This section follows a search among 11 crystals of four elements for a minimum direct gap of 1.66 eV, within 0.10 eV, in which the candidates are calculated one at a time with PBEsol in VASP. The table below gives the volume per atom of every candidate, taken from earlier calculations.

```
candidate           volume per atom (Å³)
CsGeI2Br (Pmmm)                    37.60
KLaZr2O6 (Amm2)                    14.03
La2AlBiO6 (I4/m)                   13.45
Sc2AlInN4 (I4/mmm)                 10.91
CsLaTi2O6 (P4/mmm)                 12.40
MgBeCd2Te4 (P3m1)                  30.94
Cs2GaAgCl6 (Fm-3m)                 26.05
ScTi2TlS6 (Pmm2)                   21.13
YSc2AlO6 (Cm)                      11.95
Li2LaBiS4 (C2/m)                   21.49
CsRbPtI6 (F-43m)                   39.17
```

Earlier results for crystals of four elements show that those with a larger volume per atom mostly have a smaller minimum direct gap. This guides the choice among the candidates.

The first candidate is La2AlBiO6, whose minimum direct gap comes out as 2.54 eV. Since the result exceeds the target, we turn to a larger volume per atom and take Li2LaBiS4, with 21.49 Å³, which gives 2.22 eV. The last two results, read as a straight line, place the target at a volume per atom of about 35.56 Å³. This points to CsGeI2Br, the nearest of the remaining candidates at 37.60 Å³, which gives 1.67 eV. With this value inside the tolerance, the crystal in question has been found.